Search among crystals that contain cadmium for a chosen shear modulus

The aim is to find, among 11 crystals that contain cadmium, a crystal whose shear modulus is 10 GPa to within 2 GPa. The shear modulus was computed with MACE-MPA-0 in MACE, one candidate at a time.

For each candidate, the volume per atom is already known from earlier calculations, as listed below.

```
candidate    structure  volume per atom (Å³)
CdSi2SnO7           C2                  12.4
CdAu2Pt2Ge       P-6m2                  17.6
MgCdHg2Te3S         Pm                  33.7
MgZn2CdS4           Cm                  22.4
Ta2ZnCdO7         Imma                  12.9
Zn3Cd2Se4S         R3m                  25.5
ZnCdHg2S4        P-42m                  25.0
CdCu2GeO4        P-3m1                  13.5
CdCu2GeTe4        Ama2                  30.1
MnCd5Te4Se2         Cm                  33.8
CaCd5O6          P-62m                  16.2
```

For crystals that contain cadmium, earlier results indicate that the shear modulus is mostly lower where the volume per atom is larger. The choice of candidates follows this trend.

The first candidate is Zn3Cd2Se4S, whose shear modulus comes out as 20 GPa. Since the result is too high, we moved to a larger volume per atom and calculated CdCu2GeTe4 (30.1 Å³), obtaining 11 GPa. This crystal therefore meets the requirement, and no further candidates need to be calculated.